This search looks for the biaxial strain in the (0001) plane that brings the strain normal to the plane of In3AsP2 (P3m1) to −1.1 %, to within 0.1 %, using LDA in GPAW. Because runs can only be performed at -2, -1, +1 and +2 %, the question comes down to choosing among these settings.

A first calculation at +1 % yields −0.6 %.

So far the result is too high. Physics offers a guide here: a crystal that is stretched in a plane usually gets thinner across it. Following that hint, the next run uses +2 % and yields −1.1 %. With that, the target of −1.1 % is met within the tolerance, and two runs turned out to be enough.